To find the biaxial strain in the (001) plane that gives GeSn (Fmmm) a density of states near the Fermi level of 0.54 states/eV per atom (within 0.01 states/eV per atom), I ran the unnamed code with PBE at several settings. The calculations can only be done at 0, +1.5, +3 and +4.5 %, so those are the values to pick from.

At 0 %, the result was 0.40 states/eV per atom.

Since the first setting sits at the edge of the range and fell short, only one direction is open. I ran +3 % next. The result is 0.47 states/eV per atom.

Still short of the target, though the direction was right. I tried +4.5 % next. The result was 0.54 states/eV per atom.

This lies within the tolerance of the target. The search took three runs.

Below is each run I described, in the same order.

| strain (%) | DOS within 0.2 eV of the Fermi level (states/eV per atom) |
|---|---|
| 0 | 0.40 |
| 3 | 0.47 |
| 4.5 | 0.54 |